The in-plane stress of GeSnSe4 (P2/m) is to be brought to -4.28 GPa, within 0.30 GPa, by choosing the biaxial strain in the (100) plane. Calculations use PBE+D3(BJ) in GPAW. Only the settings -3, -1.5, +1.5 and +3 % are available for calculation.

Starting at +3 %, the result is 2.56 GPa. The last result was too high. The relevant physical fact is that more stretching needs more tensile stress. Accordingly, -1.5 % was chosen next. This run gave -1.83 GPa.

A straight line through the last two runs reaches the target at about -4.0 %. The nearest available setting is -3 %, which gives -4.08 GPa. The deviation from -4.28 GPa is within the tolerance. In total, the search took three runs.